The question is at which biaxial strain in the (11-20) plane the density of NaAg2IBr2 (P3m1) comes to 5.65 g/cm³, within 0.01 g/cm³. The runs use PBEsol in VASP. Calculations can be done at 0, +1, +2 and +3 % and at no other setting.

The search starts at +2 %. The result is 5.60 g/cm³. The value is too low. We know that stretching a crystal usually lowers its density. So we move to +1 %. The result is 5.65 g/cm³. This is within the tolerance. The search ends.